The aim was to find the biaxial strain in the (0001) plane at which MgZnO2 (P3m1) attained a bulk modulus of 121.9 GPa within 1.0 GPa. Calculations were performed with PBEsol in Quantum ESPRESSO. Only the settings -1.5, -0.75, 0, +0.75 and +1.5 % were available for the calculations.

The search began at 0 %, which gave 131.9 GPa.

The first value was too high. To find the direction of change, a run at -0.75 % was added, yielding 136.7 GPa.

Drawing a straight line through the last two points gave an estimate of about +1.56 %. The nearest available setting was +1.5 %, which gave 122.2 GPa.

With this value within the tolerance, the search ended.